Our task is to find, among 16 crystals that contain boron, a crystal whose minimum direct gap is 0.5 eV, within 0.1 eV. Each candidate is calculated in turn with LDA, using FLEUR. Before these calculations, the structures were relaxed with a different method, r2SCAN. The following table gives the mean atomic mass of all candidates, known before the search begins.

| candidate | structure | mean atomic mass (u) |
|---|---|---|
| AlGaBN3 | P3m1 | 24.92 |
| LiBS2 | I-42d | 20.47 |
| BAs | zinc blende | 42.87 |
| CuBS2 | I-42d | 34.62 |
| BPO4 | I-4 | 17.63 |
| InBN2 | P-4m2 | 38.41 |
| ScIn2BN4 | C2/m | 42.68 |
| Ga3BP2N2 | P-4m2 | 38.74 |
| GaCu2BSe4 | I-4 | 65.44 |
| B2PN | R3m | 16.65 |
| AlCu2BSe4 | I-4 | 60.10 |
| InCu2BSe4 | I-4 | 71.08 |
| B2AsP | P-4m2 | 31.88 |
| AlBN2 | P-4m2 | 16.45 |
| Al2BAsP2 | I-4m2 | 33.61 |
| B4SbAsP2 | Pmm2 | 37.73 |

To choose the next candidate, we use a trend seen in earlier results for crystals that contain boron: where the mean atomic mass is higher, the minimum direct gap is mostly smaller.

Our first candidate, AlCu2BSe4, has a minimum direct gap of 1.2 eV. The value lies above the target. Moving to a higher mean atomic mass, we calculate GaCu2BSe4, whose mean atomic mass is 65.44 u, and get 0.8 eV. A linear estimate from the last two results points to a mean atomic mass of about 69.44 u. Of those left, InCu2BSe4 is nearest at 71.08 u. It gives 0.5 eV. This value is within the tolerance, so this crystal is the one we wanted.